At which pressure does the lattice parameter c of GeO2 (rutile) reach 2.872 Å, within 0.002 Å? Answered by PBEsol calculations in VASP 6.6.1. Runs are possible only at 0, 4, 8 and 16 GPa.

Start at 4 GPa, giving 2.879 Å.

Value too high. Because pressure usually shortens the lattice parameters, the search moves to 16 GPa. Result: 2.855 Å.

The last two points, joined by a straight line, give about 7.5 GPa. Closest available is 8 GPa, giving 2.871 Å.

That meets the target of 2.872 Å within tolerance after three runs. Search complete.